## Band gap of In4BP5 (Cm) as a function of share of In replaced by Al

For In4BP5 (Cm), the share of In replaced by Al is varied until the band gap reaches 0.397 eV, within 0.050 eV. Each value comes from PBE in VASP 6.6.1. Settings available for runs: 0, 25, 50, 75 and 100 %. Intermediate values are not covered.

Starting at 50 %, the result is 0.762 eV. Too high, but one run alone gives no direction. A second run at 100 % gives 1.209 eV. A linear estimate from the last two points puts the target near 9 %. We run at 0 %, the closest setting, and get 0.292 eV. Since 0 % and 50 % bracket the target, we try 25 %, between them, and get 0.409 eV. This is within tolerance: 25 % gives 0.409 eV against a target of 0.397 eV, after four runs. Exactly 0.397 eV would need about 22.4 %, interpolated from the runs.